**Setting the mean nearest-neighbour distance of Hf2GeSnO8 (Immm) by adjusting the biaxial strain in the (001) plane**

I ask at which biaxial strain in the (001) plane the mean nearest-neighbour distance of Hf2GeSnO8 (Immm) reaches 1.9695 Å, within 0.0020 Å, and answer this with PBE calculations in VASP. The settings available to me were -2.4, -1.6, -0.8 and 0 %, and I have no results in between.

The initial run at 0 % gives a value of 1.9955 Å.

At this point my result was too high. It is known that stretching a crystal usually moves its atoms apart, so the next setting I chose was -0.8 %, and it yielded 1.9830 Å.

The last two runs, joined by a straight line, put the target at roughly -1.66 %. At -1.6 %, the nearest available setting, I find 1.9708 Å.

This matches the target of 1.9695 Å within the tolerance, so I stopped the search after three runs.